# Search among films that contain germanium for a target work function

Among 11 films that contain germanium, one with a work function of 4.65 eV ± 0.04 eV is to be found. PBEsol calculations in Quantum ESPRESSO 7.5 are made for one candidate at a time. Values of mean nearest-neighbour distance, known for each candidate from previous calculations, are summarised in the following table.

| candidate | crystal structure | film | mean nearest-neighbour distance (Å) |
|---|---|---|---|
| HfNiGe2(100) | Pmn2_1 | 3.9 Å | 2.464 |
| La5Zn2Al3Ge5(110) | – | 8 Å, Zn at the surface | 2.667 |
| MnCoGe(11-20) | P6_3/mmc | 4.0 Å | 2.438 |
| Ir3Ge2Pb(001) | – | 9 Å, Pb at the surface | 2.491 |
| ZrGe2(001) | Cmcm | 5.7 Å | 2.633 |
| PdGe(010) | Pnma | 7.1 Å | 2.455 |
| Ta3Si4Ge2(001) | C222 | 19.9 Å | 2.561 |
| Ni2Ge(10-10) | P6_3/mmc | 6.9 Å | 2.339 |
| WMoSi2Ge2(100) | C2/m | 12.0 Å | 2.591 |
| SrPd2Ge2(100) | I4/mmm | 6.6 Å | 2.607 |
| PtIrSiGe(010) | P2_1/m | 5.4 Å | 2.376 |

Earlier results for films that contain germanium show that those with a larger mean nearest-neighbour distance mostly have a smaller work function. This was used to guide the choice of candidates.

First, ZrGe2(001) is tried, giving 4.21 eV. With the result below the target, Ta3Si4Ge2(001) is calculated next, as its mean nearest-neighbour distance of 2.561 Å is smaller. This yields 4.29 eV. The result is below the target. HfNiGe2(100), whose mean nearest-neighbour distance is smaller (2.464 Å), is calculated next, and 4.55 eV is obtained. Fitting a straight line to the last two results gives a mean nearest-neighbour distance of about 2.427 Å. So MnCoGe(11-20) is next, at 2.438 Å. Its result is 4.67 eV. This crystal is therefore the one that was sought, and the search ends after four runs.